**Finding the share of In replaced by Al that gives Ga2In4TeSe5 (single layer) the wanted lattice parameter b**

The goal is a lattice parameter b of 10.1838 Å for Ga2In4TeSe5 (single layer), within 0.0200 Å. We vary the share of In replaced by Al and calculate each setting with PBEsol in GPAW 26.7.0. We can run the calculations only at 0, 12.5, 62.5, 75 and 100 %.

We start at 100 % and get 10.0094 Å. We begin at the edge of the range and get a value that is too low. This leaves one direction open, so we continue with 75 % and obtain 10.1225 Å.

Fitting a straight line to the last two runs puts the target near 61 %. We take 62.5 %, the closest setting, which yields 10.1706 Å. That is within the tolerance, so no further runs are needed.